**Density of ZnS (wurtzite) as a function of biaxial strain in the (0001) plane**

The question addressed here is at which biaxial strain in the (0001) plane the density of ZnS (wurtzite) comes to 4.17 g/cm³ within 0.01 g/cm³. Calculations with PBEsol in GPAW provide the answer. Calculations are available only at the settings -0.75, 0, +0.75 and +1.5 %.

A first calculation at 0 % yields 4.21 g/cm³. It is known that stretching a crystal usually lowers its density. As the result so far is too high, the search moves to +1.5 %, where the value is 4.13 g/cm³. Following a straight line through the two latest results leads to about +0.75 %. The nearest setting, +0.75 %, produces 4.17 g/cm³. The result therefore matches the target of 4.17 g/cm³ within the tolerance, and no further runs are needed.